Selection of a crystal from films with (11-20) faces for a set ionisation energy

To identify which of 8 films with (11-20) faces had an ionisation energy of 5.616 eV within 0.040 eV, the candidates were calculated individually with PBEsol in VASP.

The following table records the band gap of the candidates, taken from calculations made earlier.

```
candidate        crystal structure    film  band gap (eV)
Ga3As2N(11-20)                P3m1   3.7 Å          2.073
GaInAs2(11-20)                P3m1   8.3 Å          1.226
MgZnTe2(11-20)                P3m1   8.8 Å          2.243
ScAlN2(11-20)                 P3m1  10.0 Å          2.230
RbTiPBr2(11-20)              P-6m2   6.3 Å          1.364
TiSiGeC(11-20)                P3m1   5.4 Å          0.498
ZnGaPS(11-20)                  R3m   3.8 Å          2.454
Zn4HgTe5(11-20)                R3m   4.4 Å          1.965
```

For films with (11-20) faces, previous results indicated that the band gap and the ionisation energy mostly rose together, those with a larger band gap having a higher ionisation energy. This informed the selection. The first candidate was RbTiPBr2(11-20), whose ionisation energy came out as 4.617 eV. As the value fell short of the target, the next candidate was ZnGaPS(11-20), whose band gap was larger at 2.454 eV. The result was 5.843 eV. A straight line through the last two results put the target at a band gap of about 2.252 eV. Of the candidates left, MgZnTe2(11-20) came nearest, at 2.243 eV, and it gave 5.618 eV. The crystal was therefore the one sought, and the search concluded.